Finding the biaxial strain in the (10-10) plane that gives MgCdSe2 (R3m) the wanted mean nearest-neighbour distance

Question: at which biaxial strain in the (10-10) plane does MgCdSe2 (R3m) reach a mean nearest-neighbour distance of 2.654 Å, to within 0.001 Å? The answer comes from RPBE calculations run in VASP. We only have calculations at -1, -0.5, 0, +0.5 and +1 %, so those are the settings to choose from.

A first calculation at −1 % comes out at 2.637 Å. So far the result is too low. We know that stretching a crystal usually moves its atoms apart, so the search moves to 0 %. That run gives 2.650 Å. A straight line through the last two runs reaches the target at about +0.31 %. The nearest available setting is +0.5 %, which gives 2.654 Å. That is within the tolerance, so the search stops here.